We look for the pressure that brings the lattice parameter c of Ag3Bi2SbS6 (P-3m1) to 18.915 Å, allowing a deviation of 0.050 Å. The runs are SevenNet-0 calculations carried out in SevenNet. Calculations are available only at 0, 1.5, 3 and 6 GPa, so the answer has to be chosen from among these settings.

At 0 GPa, the first run gives a value of 19.187 Å. The result up to now is too high. It is known that pressure usually shortens the lattice parameters, so the setting should be changed in that sense, and we therefore try 3 GPa, obtaining 18.699 Å. A straight line through the last two runs reaches the target at about 1.7 GPa. The nearest available setting is 1.5 GPa, which gives 18.935 Å. The result agrees with 18.915 Å to within the tolerance, and no further runs are needed.